The biaxial strain in the (001) plane at which the mean nearest-neighbour distance of SiGe3 (Cm) reaches 2.4204 Å, within 0.0030 Å, is sought by calculations with Tersoff in LAMMPS 22 Jul 2025. Only the settings -3, -1.5, 0, +1.5 and +3 % are available for runs.

The initial calculation is performed at 0 % and yields 2.4051 Å. Because stretching a crystal usually moves its atoms apart, and the value so far is too low, the search was moved to +3 %. A value of 2.4348 Å was found. A straight line through the last two runs reaches the target at about +1.5 %. The nearest available setting, +1.5 %, gives 2.4213 Å. The target of 2.4204 Å is thereby met within the tolerance. No further runs are needed.

The table below lists every run described above, in the order performed.

| strain (%) | mean nearest-neighbour distance (Å) |
|---|---|
| 0 | 2.4051 |
| 3 | 2.4348 |
| 1.5 | 2.4213 |